The aim is to find, among 9 crystals that contain gallium, one with a volume per atom of 51.1 Å³, to within 0.6 Å³. Candidates are calculated one after another with PBE, using VASP. We already have the mean atomic mass for all candidates, as listed here.

```
candidate,mean atomic mass (u)
Cs2TaGa (P6/mmm),129
NbGaI2 (P-3m1),104
GaAs (Pmmm),72
ScGa2As3 (Cmc2_1),68
Ga4SeS3 (P3m1),57
ZnGa2O4 (spinel),38
AlGa5P6 (P-4m2),47
AlGa3N2 (P3m1),44
GaInO (R3m),67
```

In previous results for crystals that contain gallium, the volume per atom is mostly larger when the mean atomic mass is higher. That trend guides which candidate to try.

1. The search begins with AlGa5P6, whose volume per atom is 20.9 Å³.
2. The value falls short, so the next choice is NbGaI2, with a higher mean atomic mass of 104 u. It comes out at 28.4 Å³.
3. That is below the target, so the next candidate has a higher mean atomic mass: Cs2TaGa, at 129 u. It gives 51.0 Å³.

That matches the target 51.1 Å³ within the tolerance, and the search ends after three runs.